Target mean nearest-neighbour distance of Si3N4 (P31c): scan over pressure

The task was to find the pressure at which the mean nearest-neighbour distance of Si3N4 (P31c) reached 1.739 Å, within 0.001 Å. This was answered with calculations using PBE in VASP. Calculations were possible only at 0, 1.5, 3 and 6 GPa, so the search was restricted to these settings.

A first run was made at 6 GPa. It gave 1.726 Å. So far the value had been too low. It is established that pressure usually brings the atoms closer together, so 1.5 GPa was chosen for the next run, and it gave 1.736 Å. Drawing a straight line through the last two results gave about 0.1 GPa for the target. The run at 0 GPa, the nearest possible setting, gave 1.739 Å. This was close enough to the target, and we stopped the search at that point.